For TiSn3Se2S6 (Cm), I searched for the biaxial strain in the (001) plane that sets its strain normal to the plane to -1.23 %, within 0.10 %, using PET-MAD-S 1.6+D3(BJ) in UPET. Only the following settings could be computed: -2.4, -1.2, +1.2 and +2.4 %.

I began with +1.2 %, which gives -0.59 %.
So far the value was too high. It is well established that a crystal that is stretched in a plane usually gets thinner across it, so the next setting to try was +2.4 %, and it gave -1.18 %.
This is within the tolerance, so the search is over.